Finding the strain along [001] under uniaxial stress that gives GaMo4Se4S4 (Cm) the volume per atom we want

At what strain along [001] under uniaxial stress does the volume per atom of GaMo4Se4S4 (Cm) reach 18.45 Å³, to within 0.01 Å³? In this example we answer that question with PBEsol calculations in the unnamed plane-wave code. You cannot pick any setting you like, though. A run can be carried out at -2.25, -1.5, -0.75 and 0 % only.

The first run, at -0.75 %, gives 18.39 Å³.
At the moment the value is too low. It helps to recall that stretching a crystal usually gives it more volume. Following this, we choose 0 %, and the result is 18.45 Å³.
This lies within the tolerance, so the search is finished after two runs.